Among 11 crystals that contain tellurium, we seek one whose minimum direct gap is 1.499 eV, within 0.050 eV. Calculations with vdW-DF-cx in SIESTA 5.4.2 check the candidates one at a time.

We already know the mean atomic mass of all candidates. Here it is.

| candidate | mean atomic mass (u) |
|---|---|
| LiSbTe2 (P-3m1) | 96 |
| BiSbTe3 (P2/m) | 143 |
| WMoTe4 (P-3m1) | 132 |
| InTe (R3m) | 121 |
| MgBe3Te2S2 (R3m) | 46 |
| MgZnTe2 (R3m) | 86 |
| KNaAl2Te4 (I422) | 78 |
| GeSnTe2 (Cm) | 112 |
| GeBi4Te7 (P-3m1) | 150 |
| MoTeSe (P-3m1) | 101 |
| Al2TeSe (P-3m1) | 65 |

A rule of thumb guides the next pick. In earlier results for crystals that contain tellurium, those with a higher mean atomic mass mostly have a smaller minimum direct gap. First up is MgBe3Te2S2, with a minimum direct gap of 2.063 eV. That is too high. So the next crystal should have a higher mean atomic mass. We pick KNaAl2Te4, with 78 u. It gives 1.528 eV. This crystal is the one that was sought, and the search stops.